# Finding the strain along [110] under uniaxial stress that gives MnGaCo2 (Heusler) a desired density

Suppose we need the density of MnGaCo2 (Heusler) to be 8.519 g/cm³, within 0.006 g/cm³. Calculations with MACE-MPA-0 in MACE tell us which strain along [110] under uniaxial stress achieves this. Calculations are available only at the following settings: -1.5, -0.75, 0, +0.75 and +1.5 %.

We begin at 0 % and obtain 8.504 g/cm³.

The value so far is too low. Since stretching a crystal usually lowers its density, the next setting to try is -0.75 %, which gives 8.533 g/cm³.

The two neighbouring settings -0.75 % and 0 % bracket the target of 8.519 g/cm³, and neither comes within the tolerance. The nearer result belongs to -0.75 % and equals 8.533 g/cm³. Drawing a straight line between the two results suggests that the target would be reached at about -0.39 %.